**Searching crystals that contain aluminium for a crystal of given shear modulus**

Among 12 crystals that contain aluminium, find one with a shear modulus of 18.50 GPa (tolerance 3.00 GPa). Calculations: PET-OMat-S in UPET, one candidate per run.

Here are the candidates with their formation energy, taken from earlier calculations:

| candidate | structure | formation energy (eV/atom) |
|---|---|---|
| AlGa2AuP4 | Pm | -0.2546 |
| Al4AgAu | Cccm | -0.0877 |
| Na2Al2SiAs | P4mm | -0.2126 |
| Al6SbN5 | Cm | -0.8527 |
| Al5CoRh4 | P4/m | -0.9797 |
| ScAl2InN4 | Aem2 | -1.0838 |
| TiNbAl3NiRu4 | Amm2 | -0.6001 |
| AlGaSe3 | Cc | -0.7091 |
| Nb2Al3Pt | P6_3/mmc | -0.6656 |
| Al2Ga5In3As10 | Pm | -0.3140 |
| Sc4Al2InN7 | R3m | -1.3671 |
| Sc2Al2GaN5 | Imm2 | -1.2879 |

Going by past results for crystals that contain aluminium, those with a higher formation energy mostly show a lower shear modulus, and the candidate is chosen accordingly.

1. Sc4Al2InN7 goes first and gives a shear modulus of 120.37 GPa.
2. Above the target. A higher formation energy is tried with Na2Al2SiAs (-0.2126 eV/atom), which gives 16.56 GPa.

This crystal fits, so the search stops.